**Matching a wanted maximum zone-centre phonon frequency without LO shift within crystals that contain indium**

Among 11 crystals that contain indium, one with a maximum zone-centre phonon frequency without LO shift of 415.5 cm⁻¹ (tolerance 10.0 cm⁻¹) is sought. Each candidate is calculated separately, BEEF-vdW in VASP 6.6.1. The mean atomic mass is already known for every candidate:

| candidate | mean atomic mass (u) |
|---|---|
| Sr3InO (Pm-3m) | 79 |
| In6As5N (P31m) | 90 |
| GaInAs2 (P3m1) | 84 |
| AlGaIn2Sb4 (P-4m2) | 102 |
| In2Rh (P4/mmm) | 111 |
| In2Rh (antifluorite) | 111 |
| AlGaIn2As4 (P-4m2) | 78 |
| Y3InO (Pm-3m) | 80 |
| AlGaIn2P4 (P-4m2) | 56 |
| AlGaIn2Se4 (I-42m) | 80 |
| AlGaIn2S4 (I-42m) | 57 |

The choice of candidates follows a trend seen earlier for crystals that contain indium. Those with a higher mean atomic mass mostly have a lower maximum zone-centre phonon frequency without LO shift.

The first candidate is Sr3InO. Its maximum zone-centre phonon frequency without LO shift comes out as 215.2 cm⁻¹.

Below target. Next is AlGaIn2P4, with a lower mean atomic mass of 56 u: 416.9 cm⁻¹.

This crystal is the one that was looked for, and the search ends.